# How the strain along [100] under uniaxial stress sets the transverse strain of AlInCu2O4 (C2/m)

We set out to find which strain along [100] under uniaxial stress gives AlInCu2O4 (C2/m) a transverse strain of 0.18 %, within 0.03 %, by calculating with SevenNet-0+D3(BJ) in SevenNet 0.13.0. Any answer has to come from a short list, since runs are available at -1, -0.5, +0.5 and +1 % and nowhere in between.

The first run, at +0.5 %, gives -0.17 %. So far the value is too low. Since a crystal that is stretched in one direction usually shrinks across it, the next setting to try is -1 %, which gives 0.34 %. Drawing a straight line through the two most recent results puts the target near -0.53 %. We run at -0.5 %, the closest setting on offer, and get 0.17 %. The result is within the tolerance, so the search finishes after three runs.